**Target lattice parameter b of TiAlCoRu (F-43m): scan over share of Co replaced by Ir**

The task was to find the share of Co replaced by Ir at which the lattice parameter b of TiAlCoRu (F-43m) reached 4.27 Å, within 0.01 Å. This was answered with calculations using PBEsol in the unnamed plane-wave code. Runs could be carried out only at 0, 33.3, 66.7 and 100 %.

We started at 0 %, which gave 4.17 Å. The first result, obtained at the end of the available range, was too low. Only one direction was left to search, and 66.7 % was tried next. It gave 4.23 Å. The change was in the right direction but too small, so we went on to 100 % and obtained 4.27 Å. That result was close enough to 4.27 Å, so the search stopped after three runs.